At what share of Sb replaced by As does the lattice parameter c of LiAgSnSb2 (P-4m2) come to 6.1591 Å, within 0.0200 Å? To answer this, we ran calculations with PBE in VASP at a sequence of settings. The calculations could only be carried out at 0, 25, 50, 75 and 100 %, so the answer has to be read from these settings.

A first run at 25 % yielded 6.2410 Å.

That was higher than wanted, but one run could not show which way to go, so we probed at 50 % as well and found 6.1629 Å.

The result matches the target of 6.1591 Å within the tolerance, and with two runs made the search was finished.